At which pressure does the density of SiO2 (rutile) reach 5.04 g/cm³, within 0.05 g/cm³? Calculations with r2SCAN in the unnamed plane-wave code can answer this. Runs were possible at a fixed set of settings only. These were -2, -1, 0, 3, 7, 15, 30, 50, 75 and 100 GPa.

We start at 0 GPa. The result is 4.27 g/cm³. The current value is too low. Here the physics helps, since pressure raises the density. The next setting is therefore 30 GPa. It gives 4.63 g/cm³. Fitting a straight line to the last two runs gives about 64.2 GPa. So the next run is at 75 GPa. It gives 5.04 g/cm³. The value is within the tolerance. No further runs are needed.